At which share of Au replaced by Ni does AuSn (NiAs type) have a lattice parameter c of 5.0848 Å, within 0.0300 Å? We answer this question with PET-OMat-S calculations in UPET. The calculations are possible at 0, 16.7, 50, 83.3 and 100 % and at no other setting.

The first run, at 0 %, gives 5.5913 Å.

I start at one end of the range, and the result is too high. This leaves settings on one side only. With 50 %, the value becomes 5.2742 Å.

We fit a straight line to the last two runs and find the target at roughly 80 %. Running at 83.3 %, the nearest available setting, gives 5.1408 Å.

A straight line through the last two runs reaches the target at about 97 %. The nearest available setting is 100 %, which gives 5.0707 Å.

Since the value is within the tolerance, the search ends.